Crystals that contain selenium: screening by band gap

The aim is to identify, among 13 crystals that contain selenium, a crystal with a band gap within 0.07 eV of 0.96 eV. The band gap is obtained with WC in GPAW 26.7.0 for a single candidate at a time. The mean atomic mass is already known for each candidate and is listed below:

| candidate | mean atomic mass (u) |
|---|---|
| Cd2TeSe (P3m1) | 107.8 |
| Zn3SeS2 (I-4m2) | 56.5 |
| PtSe (rock salt) | 137.0 |
| Na2Cu2TeSe (P4mm) | 63.3 |
| ZnHgSe2 (P3m1) | 106.0 |
| Ca2MgSe3 (P-3m1) | 56.9 |
| Sc3AgAs2Se2 (P-4m2) | 68.8 |
| Ni2SeS (R-3m) | 57.1 |
| MgZnCdSe3 (P3m1) | 73.2 |
| InAgSe2 (P3m1) | 95.2 |
| HgPbSe (P4/nmm) | 162.3 |
| AlCu2BSe4 (I-4) | 60.1 |
| Cd2TeSe (P-4m2) | 107.8 |

Earlier results for crystals that contain selenium show that those with a higher mean atomic mass mostly have a smaller band gap. This guides the choice of candidates. The search begins with InAgSe2. Its band gap is calculated to be 0.00 eV. This is too low, so a crystal with a lower mean atomic mass is taken next: Zn3SeS2, whose mean atomic mass is 56.5 u. It gives 1.68 eV. A straight line through the preceding two results points to a mean atomic mass of about 73.1 u. The candidate nearest this value is MgZnCdSe3 (73.2 u), for which 0.95 eV is obtained. This value agrees with the target of 0.96 eV within the tolerance, so this crystal is the one sought.